### Selection of a crystal with a required mean nearest-neighbour distance from crystals that contain tellurium

The question addressed here is which of 13 crystals that contain tellurium reaches a mean nearest-neighbour distance of 2.583 Å, with a tolerance of 0.010 Å. It is answered by calculating the mean nearest-neighbour distance with r2SCAN+D3(BJ) in GPAW, candidate by candidate.

Each candidate is listed below with its previously known mean atomic mass.

| candidate | structure | mean atomic mass (u) |
|---|---|---|
| MgTe | zinc blende | 76.0 |
| In2Te5 | Cmc2_1 | 123.9 |
| Bi2TeS2 | R-3m | 121.9 |
| Hf3TeSe5 | P3m1 | 117.5 |
| Al2TeSe | R3m | 65.1 |
| SnTe2 | CdI2 type | 124.6 |
| TaReTe2S2 | P3m1 | 114.4 |
| HfTe2 | Pa-3 | 144.6 |
| CrSiTe3 | R-3 | 92.6 |
| TaPt2Te3Se3 | P3m1 | 132.3 |
| Ga2TeSe | Cm | 86.5 |
| VReTe3S | P3m1 | 108.7 |
| TeCl2 | rutile | 66.2 |

Among crystals that contain tellurium, earlier results indicate that a higher mean atomic mass mostly goes with a larger mean nearest-neighbour distance. The choice of candidates follows this trend.

1. The first candidate is Bi2TeS2, whose mean nearest-neighbour distance comes out as 2.844 Å.
2. Too high, so Ga2TeSe is tried next, with a lower mean atomic mass of 86.5 u. Its result is 2.483 Å.
3. A linear estimate from the two most recent results places the target near a mean atomic mass of 96.3 u. The closest remaining candidate is CrSiTe3 (92.6 u), which yields 2.518 Å.
4. Linear estimation from the two latest results points to a mean atomic mass near 103.9 u. The remaining candidate closest to this is VReTe3S (108.7 u), for which the result is 2.577 Å.

This lies within the tolerance around the target of 2.583 Å, so this crystal is the one sought. The search required four runs.